A crystal with a minimum direct gap of 5.2 eV, within 0.2 eV, was sought among 11 crystals of four elements. The minimum direct gap was calculated for one candidate after another with PBE0 in VASP. The crystal structures had been relaxed with r2SCAN before these calculations were made.

Below, each candidate is given with its mean atomic mass, which was known in advance.

| candidate | mean atomic mass (u) |
|---|---|
| Ba2ScNbO6 (P4/mmm) | 50.85 |
| Sr3HfTiO7 (I4mm) | 50.10 |
| Hg6TeSeS4 (P3m1) | 128.20 |
| GaB2PN2 (P3m1) | 25.06 |
| SrTiAl2O6 (R32) | 28.54 |
| ScAl2InN4 (I-4m2) | 33.72 |
| YScAlN3 (Amm2) | 33.81 |
| ZnCd5SeS5 (P31m) | 72.23 |
| AlGaSbAs (Cm) | 73.35 |
| HfSi2SnO8 (P2) | 40.11 |
| NaLiH2S2 (Pm) | 16.01 |

Earlier results for crystals of four elements show that those with a higher mean atomic mass mostly have a smaller minimum direct gap, and this was used to guide the choice of candidates.

A value of 4.1 eV was obtained for ScAl2InN4, the first candidate.

Too low, so the search moved to a lower mean atomic mass, choosing NaLiH2S2 at 16.01 u. It gave 5.3 eV.

This lies within the tolerance, and the search was stopped after two runs, with this crystal as the result.